We want to find the strain along [100] under uniaxial stress at which ZrHfTiN3 (Imm2) has a volume per atom of 10.98 Å³, give or take 0.01 Å³. To find it, we run PBEsol calculations in Quantum ESPRESSO. The available settings are limited to -1.5, -0.75, 0, +0.75 and +1.5 %.

The first run, at 0 %, gives 10.91 Å³. Our current value is too low, and stretching a crystal usually gives it more volume. The search therefore moves to +0.75 %, which gives 10.94 Å³. A straight line through the last two runs reaches the target at about +1.75 %. The nearest setting available is +1.5 %, which gives 10.98 Å³. That is within the tolerance, so the search ends here.